## Which of the crystals of four elements reaches a chosen volume per atom

This section searches 14 crystals of four elements for a volume per atom of 10.098 Å³, with a tolerance of 0.700 Å³. We compute the volume per atom of one candidate after another with CHGNet 0.3.0 in the chgnet package. Each candidate comes with a known mean atomic mass, listed here.

| candidate | mean atomic mass (u) |
|---|---|
| ZnCdW2O8 (P2) | 56.1 |
| Na5CoSO2 (P4/mmm) | 26.4 |
| K2NaAlAs2 (Ibam) | 46.3 |
| Ba2VBiO6 (P4/mmm) | 63.1 |
| Al3Ga4InSb8 (R3m) | 90.5 |
| MgZnAl4O8 (F-43m) | 23.3 |
| TiCo6Si3Ge3 (P3m1) | 54.1 |
| WSn3Pb3O12 (R3) | 71.2 |
| Sc2AlGaN4 (P3m1) | 30.3 |
| ZnGeAsP (P-4) | 61.0 |
| NaLaZr2O6 (Pmma) | 44.0 |
| Mn2SeSO8 (Amm2) | 29.1 |
| ZnCdHg2Te4 (P-42m) | 136.2 |
| Ba3Ti2PbO9 (Amm2) | 57.3 |

Among crystals of four elements, a higher mean atomic mass mostly goes with a larger volume per atom, as earlier results show. The search uses this relation to choose its candidates.

1. We take ZnCdHg2Te4 first and obtain a volume per atom of 34.850 Å³.
2. Since the result exceeds the target, the next candidate has a lower mean atomic mass. We take NaLaZr2O6 (44.0 u) and find 13.890 Å³.
3. The last two results, joined by a straight line, point to a mean atomic mass of about 27.3 u. Of the candidates left, Na5CoSO2 (26.4 u) comes closest, and its calculation returns 19.018 Å³.
4. The rule of thumb fails for Na5CoSO2, whose result lies further from the target. The mean atomic mass therefore does not determine everything, and we carry on. We are above the target and move to MgZnAl4O8, whose mean atomic mass of 23.3 u is lower. This gives 9.742 Å³.

The result meets the target of 10.098 Å³, so this crystal is the one sought.